The task is to find the share of Ge replaced by Sn at which SiGe3O8 (P2/m) has a band gap of 1.081 eV, to within 0.020 eV. Each run uses PBE in VASP. Runs can only be done at 0, 33.3, 66.7 and 100 %. Nothing in between is available.

The search begins at 33.3 %, with a result of 1.404 eV. Too high so far, and one run alone gives no direction. At 66.7 %, the second run yields 1.130 eV. Not far enough yet, so the search moves on to 100 %, which gives 1.081 eV. The target of 1.081 eV is met within the tolerance, and the search finishes after three runs.